We have 9 crystals of space group Cmcm. We want one whose volume per atom is 19.410 Å³, give or take 0.700 Å³. The volume per atom comes from MACE-MPA-0 calculations in MACE, one crystal after another. The table below gives the mean atomic mass of all candidates. These values are known beforehand.

```
candidate  mean atomic mass (u)
InCd2O                       89
FeAsO4                       32
LiZnF3                       26
Lu3TaO7                      74
ZrSi                         60
La3Sn4                      127
LaGe                        106
HfGe                        126
BaSr2O3                      60
```

For crystals of space group Cmcm, a higher mean atomic mass mostly means a larger volume per atom. We use this to choose the next candidate.

We calculate Lu3TaO7 first. It gives 12.672 Å³.

The result is below the target. Next: a crystal with a higher mean atomic mass, namely LaGe (106 u). Result: 29.219 Å³.

A straight line through the last two results puts the target at a mean atomic mass of about 87 u. Of the remaining candidates, InCd2O comes nearest (89 u). It gives 20.009 Å³.

So the search ends with this crystal, close enough to 19.410 Å³.